We seek the biaxial strain in the (001) plane for which the mean nearest-neighbour distance of Pd2TeSe3 (Pc) equals 2.5476 Å within 0.0030 Å. The calculations are done with rev-vdW-DF2 using Quantum ESPRESSO. Only the settings -4.5, -3, -1.5 and 0 % were available for the runs.

Run one is at 0 %, with a result of 2.5611 Å. The value obtained so far is too high. Since stretching a crystal usually moves its atoms apart, the search moves to -3 %. This run gives 2.5279 Å. Fitting a straight line to the last two runs points to about -1.2 %. We take -1.5 % as the nearest option. The result is 2.5482 Å. The tolerance is met, and the search stops after three runs.

The following table repeats each run from the text above in sequence.

```
strain (%)	mean nearest-neighbour distance (Å)
0	2.5611
-3	2.5279
-1.5	2.5482
```